The task is set for VO2 (P4_2/mnm). At which strain along [110] under uniaxial stress does its volume per atom come to 9.566 Å³, within 0.007 Å³? Calculations with PBEsol in the unnamed plane-wave code are used to answer this. No settings other than -2.25, -1.5, -0.75 and 0 % can be used for the runs.

The starting point is 0 %. There, 9.611 Å³ is found. The present value is too high. The side to search is set by a known relation: stretching a crystal usually gives it more volume. Accordingly -1.5 % is used. It yields 9.517 Å³.

The target is placed at about -0.72 % by a straight line through the last two runs. The run at -0.75 %, the nearest setting, gives 9.564 Å³. The result is close enough to 9.566 Å³, and the search is complete.